For ScAg (CsCl type), the aim is a volume per atom of 20.223 Å³, within 0.009 Å³, and the quantity to be varied is the biaxial strain in the (001) plane. The calculations were carried out at the PET-OMat-S level in UPET. Calculations are, however, available only at -1, -0.5, 0, +0.5 and +1 %, so the answer must be drawn from these settings alone.

The first run, at +0.5 %, gives 20.348 Å³. Because stretching a crystal usually gives it more volume, a value that is too high indicates which side of the range to explore. The next run, at 0 %, yields 20.305 Å³. Taking the last two results to lie on a straight line gives an estimate of about −0.95 %, and the run is made at the nearest available setting, −1 %. It gives 20.222 Å³. With the target met to within the tolerance, nothing further is required.